The task is to find the share of Ba replaced by Sr at which BaPb (Cmcm) has a lattice parameter c of 6.9532 Å. A result within 0.0100 Å counts. We use PBE in Quantum ESPRESSO. Our choice is limited to 0, 25, 50, 75 and 100 %. Any other setting is outside what we can compute.

We start at 50 %. The result is 6.8968 Å.
The value is below the target. With a single point we cannot yet see the direction. We try 75 %. The result is 6.8098 Å.
Draw a straight line through the last two runs. It reaches the target at about 34 %. The nearest available setting is 25 %. It gives 6.9583 Å.
That is within the tolerance, so the search ends.